# Bulk modulus screening across crystals of space group Cm

Sought: a crystal, out of 11 crystals of space group Cm, whose bulk modulus is within 1 GPa of 61 GPa. Method: PBEsol. Program: GPAW. One candidate per run.

The candidates and their mean nearest-neighbour distance, taken from earlier calculations:

\begin{tabular}{lr}
\hline
candidate & mean nearest-neighbour distance (Å) \\
\hline
SiGe3Sn2 & 2.495 \\
Al6Sb3As2P & 2.479 \\
Zn3Al3As2PS3 & 2.343 \\
Al2InSbP2 & 2.441 \\
Al6As5P & 2.424 \\
Al2InAsP2 & 2.408 \\
Al2InBiP2 & 2.454 \\
SiGe & 2.383 \\
Al6Sb3AsP2 & 2.463 \\
WMo2C3 & 2.179 \\
GaIn3Sb2As2 & 2.597 \\
\hline
\end{tabular}

Earlier results for crystals of space group Cm show that those with a larger mean nearest-neighbour distance mostly have a lower bulk modulus. This guides the choice of candidates.

The first candidate is Al2InSbP2. Its bulk modulus comes out as 68 GPa. Since the result exceeds the target, the search turns to Al6Sb3AsP2, whose mean nearest-neighbour distance is larger, at 2.463 Å. Its result is 64 GPa. The value is above the target. The next candidate, Al6Sb3As2P, has a larger mean nearest-neighbour distance (2.479 Å) and gives 62 GPa. This meets the target within the tolerance, and the search among the crystals ends here.